**The shear modulus of crystals that contain magnesium: locating a target value**

Which crystal has a shear modulus of 16.7 GPa, within 1.0 GPa? There are 13 crystals that contain magnesium to choose from. We calculate the shear modulus for one at a time, with PET-OMat-S in UPET. From earlier calculations, each candidate has a known volume per atom. The table gives them.

```
candidate              volume per atom (Å³)
MgCd4Te5 (I-4m2)                       36.0
MgZn2Se3 (I-4m2)                       24.7
MgTiIn2S6 (R3)                         21.2
Mg3HgSe2S2 (Cm)                        25.8
MgO (wurtzite)                         12.2
Mg5SeS4 (R3m)                          23.8
Y2MgNiCu (Cmmm)                        21.0
Mg3Sc (Cu3Au type)                     23.0
LiMgCo12P8 (P-6m2)                     11.3
Mg4Cd2P2ICl5 (I4/mmm)                  23.0
Sr2CaMgCu4As4 (C2/m)                   20.6
MgZnHgTe3 (P3m1)                       33.6
Li2Mg2BiAs (P4mm)                      20.6
```

What do earlier results tell us? For crystals that contain magnesium, the shear modulus is mostly lower when the volume per atom is larger. We pick candidates with this in mind.

1. The first candidate is Y2MgNiCu. Its shear modulus comes out as 25.6 GPa.
2. The value is above the target. The next candidate should have a larger volume per atom. We take Mg3Sc, whose volume per atom is 23.0 Å³. The result is 16.2 GPa.

This crystal is the one we were looking for.